Our question is which of 11 films with (11-20) faces has an ionisation energy of 2.7 eV, allowing a tolerance of 0.1 eV. We calculate the ionisation energy with HSE06 in VASP 6.6.1, one candidate after another. Before these calculations, the crystal structures had already been relaxed with a different method, r2SCAN. For each candidate we also know the band gap from previous calculations. These values are collected in the following table.

```
candidate           crystal structure              film  band gap (eV)
LiTaO3(11-20)                     R3c             5.2 Å           5.43
Cs3K2AgSb2(11-20)                R-3m             9.3 Å           0.58
SrAlSnH(11-20)                   P3m1             6.7 Å           0.44
Al4GaAsP4(11-20)                  R3m             5.8 Å           1.10
Cd2TeS(11-20)                     R3m             4.4 Å           2.93
Al2In3As3P2(11-20)                R3m             6.2 Å           1.20
Si(11-20)                         R-3  11.7 Å, H-capped           1.16
KSn2AsBr2(11-20)                P-6m2             8.3 Å           1.05
CdPb4Te4S(11-20)                  R3m             4.4 Å           1.86
B5SbAs4(11-20)                    R3m             3.4 Å           1.94
MgZnO2(11-20)                     R3m             4.9 Å           3.61
```

For films with (11-20) faces, earlier results suggest that a larger band gap usually goes together with a higher ionisation energy. This gives us a useful hint about which candidate to try next. We begin with Al4GaAsP4(11-20), whose ionisation energy comes out as 6.0 eV. To bring the value down toward the target, we pick a crystal with a smaller band gap, namely Cs3K2AgSb2(11-20) with 0.58 eV. It yields 2.7 eV. That is close enough to 2.7 eV, which makes this crystal the one we wanted. We needed two runs to find it.